We have 8 crystals of space group Pm-3m and want one with a maximum zone-centre phonon frequency without LO shift of 625.21 cm⁻¹, give or take 8.00 cm⁻¹. Each candidate gets its own LDA calculation in SIESTA.

The search can draw on the mean atomic mass, known for all candidates and listed below.

| candidate | mean atomic mass (u) |
|---|---|
| Mg3SbH3 | 28 |
| Mg3PH3 | 15 |
| Pb3SbN | 151 |
| CaCd3O4 | 55 |
| Ca3SnS | 54 |
| ZrIn3N4 | 61 |
| Mg3AsH3 | 22 |
| YRh3C | 82 |

Earlier results for crystals of space group Pm-3m show that those with a higher mean atomic mass mostly have a lower maximum zone-centre phonon frequency without LO shift. This trend guides the choice of candidates. For YRh3C, the first candidate, the calculation returns 418.47 cm⁻¹. That is too low, so we pick a crystal with a lower mean atomic mass: Mg3SbH3, with 28 u. It gives 576.59 cm⁻¹. Too low. We turn to Mg3PH3, whose mean atomic mass is lower at 15 u, and obtain 628.71 cm⁻¹. That matches the target of 625.21 cm⁻¹, and the search ends after three runs.